Among 9 crystals that contain nickel, a crystal with a maximum atomic spin moment of 3.1 μB, within 0.1 μB, was sought. Candidates were calculated one after another with rSCAN in VASP 6.6.1. Structural relaxation had been carried out earlier with a different method, PBEsol. The following table gives the density of states near the Fermi level of the candidates, as found in earlier calculations.

```
candidate   structure  DOS within 0.2 eV of the Fermi level (states/eV per atom)
NiCu             Pmmn                                                       0.90
MnFe6CoNi2       P4mm                                                       0.68
CoNiPt2           R3m                                                       0.96
MnFe2Ni3       P4/mmm                                                       0.55
Fe3Co4Ni         Amm2                                                       0.81
Fe3Ni2           Fmmm                                                       0.74
Co4NiRu3         Amm2                                                       0.86
FeCoNiPt       P4/mmm                                                       0.50
NiPt             Imm2                                                       1.00
```

For crystals that contain nickel, earlier results showed that the maximum atomic spin moment was mostly smaller where the density of states near the Fermi level was higher. The search made use of this. First, NiPt was calculated, giving 0.9 μB. The result fell short of the target, and MnFe6CoNi2, whose density of states near the Fermi level was 0.68 states/eV per atom, was chosen for its lower density of states near the Fermi level. It gave 3.1 μB. The result matched the target of 3.1 μB within the tolerance, so this crystal was the one sought.